The search seeks, among 12 films with (0001) faces, one with an ionisation energy of 7.7 eV to within 0.2 eV, calculating each candidate in turn with PBE0@PBE in GPAW. Structures had previously been relaxed with PBEsol.

For each candidate, the band gap from earlier calculations is as follows.

| candidate | crystal structure | film | band gap (eV) |
|---|---|---|---|
| Si3N4(0001) | P6_3/m | 4.4 Å | 3.410 |
| GeO2(0001) | P3_121 | 5.7 Å | 4.649 |
| In2O3(0001) | R-3c | 7.3 Å | 3.728 |
| SiO2(0001) | P3_121 | 7.3 Å | 6.296 |
| CO2(0001) | P3_121 | 7.7 Å | 8.427 |
| Y2O3(0001) | R-3c | 7.5 Å | 5.016 |
| SnO2(0001) | P3_121 | 10.4 Å | 4.072 |
| MgGeO3(0001) | R-3 | 9.2 Å | 6.270 |
| Rh2O3(0001) | R-3c | 9.2 Å | 2.388 |
| Ga2O3(0001) | R-3c | 4.5 Å | 4.882 |
| Ba3GaN3(0001) | P6_3/m | 8.5 Å | 2.156 |
| Al2O3(0001) | R-3c | 10.8 Å | 7.282 |

Candidates are selected according to a trend among films with (0001) faces: earlier results show that a larger band gap mostly goes with a higher ionisation energy. Starting with Ba3GaN3(0001), the result is 3.9 eV. Since the value is too low, MgGeO3(0001) follows, with its larger band gap of 6.270 eV. The result is 7.6 eV. This crystal is therefore the one sought, and the search ends.